The aim is to find the biaxial strain in the (0001) plane at which the density of BAs (P6_3/mmc) reaches 3.993 g/cm³, to within 0.008 g/cm³. Calculations with LDA in CP2K 2026.2 are used for this. The choice of setting is confined to -1, -0.5, 0, +0.5 and +1 %.

The search starts at +1 %, which gives 3.979 g/cm³. So far the value is too low. It is known that stretching a crystal usually lowers its density. Accordingly, +0.5 % is tried next and gives 4.019 g/cm³. No setting meets the target. +0.5 % and +1 % are neighbours, and 3.993 g/cm³ lies between their results, but neither is within the tolerance. The closest is +1 %, at 3.979 g/cm³. A straight line between the two reaches 3.993 g/cm³ at about +0.83 %.